The biaxial strain in the (001) plane giving Bi2S3 (Pnma) an in-plane stress of -2.04 GPa (within 0.20 GPa) is sought. Each run uses PET-OMat-S+D3(BJ) in UPET. Runs are available only at -2.4, -1.2, +1.2 and +2.4 %.

Run 1, at +2.4 %: 1.72 GPa. Because more stretching needs more tensile stress, a value that is too high calls for a step toward +1.2 %. Run at +1.2 %: 0.99 GPa. A line through the last two results gives about -3.8 %. Nearest setting is -2.4 %, result -2.17 GPa. That meets the tolerance. No further runs needed.